# Selecting from crystals of space group P-4m2 that contain germanium on the basis of Young's modulus

Which of 12 crystals of space group P-4m2 that contain germanium has a Young's modulus of 120.19 GPa, within 7.00 GPa? To answer this, the Young's modulus is calculated candidate by candidate at the PET-OMAD-S level using UPET.

Earlier calculations provide the volume per atom for every candidate, as summarised in the following table.

```
candidate  volume per atom (Å³)
SiGe3                    21.961
Hf2SiGeS2                16.549
GePbC2                   14.767
SiGe2Sn                  24.635
GeSn2Pb4C                30.911
Si3Ge                    20.596
Si2GeSn                  23.959
Si5Ge3                   20.894
GePb4C3                  21.186
GeSiC2                   11.092
Ge6SnPb5                 31.118
SiGe2C                   16.272
```

Among crystals of space group P-4m2 that contain germanium, previous calculations show that a larger volume per atom generally accompanies a lower Young's modulus. The selection is informed by this correlation. The initial calculation, for GeSn2Pb4C, returns a Young's modulus of 31.82 GPa. The result is below the target, so SiGe2Sn, with a smaller volume per atom of 24.635 Å³, is calculated next and gives 73.58 GPa. From a linear estimate through the last two points, the target should lie at a volume per atom of approximately 17.630 Å³. We therefore calculate Hf2SiGeS2 (16.549 Å³), the nearest remaining candidate, obtaining 201.14 GPa. The last two results, joined by a straight line, point to a volume per atom of about 21.680 Å³. Among the candidates left, SiGe3 is nearest, with 21.961 Å³, and gives 106.50 GPa. A straight line through the last two results places the target at a volume per atom of about 21.178 Å³. Of the remaining candidates, GePb4C3 (21.186 Å³) comes closest and gives 79.47 GPa. The result for GePb4C3 moved away from the target, contrary to the rule of thumb, indicating that the volume per atom alone does not determine the outcome. The search therefore continues. With the value too low, a smaller volume per atom is sought, and Si3Ge (20.596 Å³) is selected. It returns 120.60 GPa. The result agrees with 120.19 GPa within the tolerance, so this crystal is the one sought.